For HfN (rock salt), the thickness of a film with (001) faces is to be found at which the work function equals 2.832 eV within 0.030 eV. To this end, a series of calculations is performed in VASP with PBE. Runs were possible at 4.5, 6.8, 9.1 and 11.3 Å only, and the discussion below is confined to these settings.

As a starting point, the calculation at 6.8 Å gives 2.344 eV.

This value is below the target, and a single run does not reveal in which direction the setting should change. A second calculation is therefore made at 9.1 Å, giving 2.281 eV.

The previous step took the value further from the target. Reversing direction, a run at 4.5 Å yields 2.822 eV.

As this value is within the tolerance of the target, the search is concluded, having required three runs in total.